MnCdTeSe (Cm): the strain along [100] under uniaxial stress that gives a band gap of 1.555 eV within 0.006 eV is sought. Each run uses HSE06 in the unnamed code. The crystal structures used here had been relaxed with PBEsol. The available settings are -1.5, -0.75, 0, +0.75 and +1.5 %, and no others can be run.

Starting at 0 %: 1.593 eV. Result too high, direction unknown. At +1.5 %: 1.536 eV. A straight line through the last two runs reaches the target near +1.00 %. Nearest available setting +0.75 % gives 1.566 eV. Between +0.75 % and +1.5 % there is no further setting, and neither hits 1.555 eV within tolerance. Best result: +0.75 %, at 1.566 eV. Interpolating linearly between the two gives about +1.03 % for the target.